Finding a crystal with a given volume per atom among crystals that contain gallium

Target: a volume per atom of 23.5 Å³, within 0.5 Å³, from a pool of 12 crystals that contain gallium. Each run covers one candidate, using MACE-MPA-0 in MACE. For guidance, the known mean atomic mass of every candidate is listed here.

| candidate | mean atomic mass (u) |
|---|---|
| Ti2AlGa3O9 (P-3m1) | 31.7 |
| GaAl3N4 (Pmm2) | 25.8 |
| ZrGa2PbO6 (R32) | 53.4 |
| Al3Ga5N8 (Cm) | 33.9 |
| AlGaB2N4 (P3m1) | 21.8 |
| ScAl2GaO6 (Imm2) | 26.5 |
| Ga2Ge2O7 (Fd-3m) | 36.1 |
| CaGa2As2 (R-3m) | 65.9 |
| ScGaO3 (R3c) | 32.5 |
| GaFe3Co4 (P4/mmm) | 59.1 |
| Ga3SbAsPN2 (Cm) | 58.1 |
| AlGaBi2 (Cm) | 128.7 |

Among crystals that contain gallium, a higher mean atomic mass has mostly gone with a larger volume per atom in earlier results, and the search uses this as a guide.

1. The first candidate is ScGaO3, with a volume per atom of 11.0 Å³.
2. Since the result falls short, the next pick has a higher mean atomic mass: CaGa2As2 at 65.9 u, yielding 23.3 Å³.

That matches the target of 23.5 Å³, and the search among crystals stops here.